# Selection by density from crystals of space group P2/m

This entry searches 9 crystals of space group P2/m for a density of 5.755 g/cm³ within 0.200 g/cm³, calculating one candidate at a time by SevenNet-l3i5 in SevenNet. For every candidate I already have the mean atomic mass, as the following table shows.

```
candidate   mean atomic mass (u)
Zr2GeSnO8                   41.8
HfTiCr2N4                   48.3
Al6CoCu4Ru                  48.0
YScIn2N4                    52.4
CoCuAu2Sn4                 123.9
HfVMo2                     105.3
AlCuSb4O12                  42.8
Mg5ZnO6                     23.6
LuScF6                      41.7
```

The choice is guided by a trend seen earlier for crystals of space group P2/m. Where the mean atomic mass is higher, the density is mostly higher as well.

1. For HfVMo2, the first candidate, the result is 10.521 g/cm³.
2. The value exceeds the target. Next comes LuScF6, with a lower mean atomic mass of 41.7 u, and it gives 5.266 g/cm³.
3. A linear estimate from the last two results places the target near a mean atomic mass of 47.6 u. The closest remaining candidate is Al6CoCu4Ru (48.0 u). It gives 5.774 g/cm³.

So this is the crystal the search was meant to find.